## Locating the wanted band gap among crystals that contain magnesium

Task: find which of 12 crystals that contain magnesium has a band gap of 2.7 eV, within 0.1 eV. The band gap is calculated for one candidate at a time with PBEsol in Quantum ESPRESSO. From earlier calculations, the candidates have the following values of formation energy:

| candidate | structure | formation energy (eV/atom) |
|---|---|---|
| Mg3Pd2 | P-3m1 | -0.5175 |
| MgZn3O4 | Pm-3m | -1.7231 |
| MgZnS2 | R-3m | -0.8554 |
| MgZnCd2As2I2 | Pm | -0.3513 |
| MgGa2In2CdO8 | Cm | -1.8206 |
| MgGa2GeN4 | Pmm2 | -0.5760 |
| MgCd2HgO4 | R3m | -1.1778 |
| Mg4Se3S | Pm | -1.2647 |
| Mg2Pb | CdI2 type | -0.0367 |
| MgZn2Te3 | P3m1 | -0.5157 |
| MgSnO2 | P2_1/m | -1.8627 |
| MgZnSe2 | R-3m | -0.8100 |

In earlier results on crystals that contain magnesium, formation energies and band gaps mostly move in opposite directions, a higher formation energy going with a smaller band gap. The search relies on this.

Run 1: MgZnS2, giving 1.9 eV.

Since the value is too low, the next candidate is Mg4Se3S, whose formation energy is lower (-1.2647 eV/atom). Result: 2.7 eV.

This is the crystal being looked for. The search ends after two runs.